For Ga2AsP (P-4m2), the task is to find the biaxial strain in the (001) plane at which the strain normal to the plane comes to −0.723 %, give or take 0.100 %. The runs were done with PBE+D3 in CP2K 2026.2. Since the calculations can only be done at -1.6, -0.8, +0.8 and +1.6 %, the question really comes down to which of these settings gets closest.

Starting at +1.6 %, the value is −1.405 %.
The current result is too low, and a crystal that is stretched in a plane usually gets thinner across it. Putting those two together, the next setting to try was −0.8 %. It gave 0.684 %.
If the value changed linearly, the target would be reached near +0.82 %. So the next run is at +0.8 %, the nearest setting available, giving −0.701 %.
Since this is within the tolerance, the search is finished, with three runs in total.